The task is to find, among 8 arsenic-doped crystals, a crystal with a substitution energy of 2.193 eV within 0.060 eV. We use r2SCAN+D3(BJ) in VASP 6.6.1 and treat the candidates one by one.

The table below lists the change in volume per atom for every candidate, taken from earlier calculations.

| candidate | crystal structure | defect | change in volume (%) |
|---|---|---|---|
| PtSnSe2S2 | P3m1 | As-doped, cell of 36 atoms | −1.22 |
| GeSnSe4 | P2/m | As-doped, cell of 24 atoms | 4.41 |
| SbI3 | R-3 | As-doped, cell of 32 atoms | −1.19 |
| TiMoSe2S2 | P3m1 | As-doped, cell of 24 atoms | −0.78 |
| ZrHf2S6 | P-3m1 | As-doped, cell of 36 atoms | −0.27 |
| Ga2SeS | R3m | As-doped, cell of 32 atoms | −0.32 |
| W2Mo2Te3S5 | P3m1 | As-doped, cell of 36 atoms | −0.77 |
| Sn2SeS3 | P3m1 | As-doped, cell of 36 atoms | 0.10 |

Earlier calculations on arsenic-doped crystals reveal a trend: the crystals with a larger change in volume per atom mostly show a higher substitution energy as well. The search follows this trend. A first calculation, for As-doped SbI3, returns 0.764 eV. We are below the target and move to As-doped Sn2SeS3, whose change in volume per atom of 0.10 % is larger. This gives 2.159 eV. The result meets the target of 2.193 eV, so this crystal is the one sought.